Wanted is the biaxial strain in the (001) plane at which the lattice thermal conductivity at 300 K of AlP (zinc blende) comes to 79 W/(m K), give or take 1 W/(m K). The answer comes from calculations with PET-OMAD-S in UPET. Runs are possible only at -1.5, 0, +1.5 and +3 %.

The first run is at 0 % and gives 86 W/(m K).

This is above the target. To learn which way to go, a second run is made at +1.5 %. It gives 83 W/(m K).

The linear estimate from the last two runs is about +3.5 %. The next run uses the nearest available setting, +3 %, and gives 79 W/(m K).

This meets the target of 79 W/(m K). The search took three runs.